In this exercise we look for the pressure at which Si3N4 (I-43d) has a volume per atom of 9.536 Å³, within 0.020 Å³. The calculations are done with TPSS in VASP. Runs are available only at 0, 3, 6 and 12 GPa, and no intermediate settings may be used.

Starting at 0 GPa, we find 9.656 Å³.

So far the value is too high. Since pressure lowers the volume per atom, the next setting should lie on the side that corrects this, and we therefore try 3 GPa, which gives 9.547 Å³.

At 3 GPa we obtain 9.547 Å³, within the tolerance of the target, and the search is complete after two runs.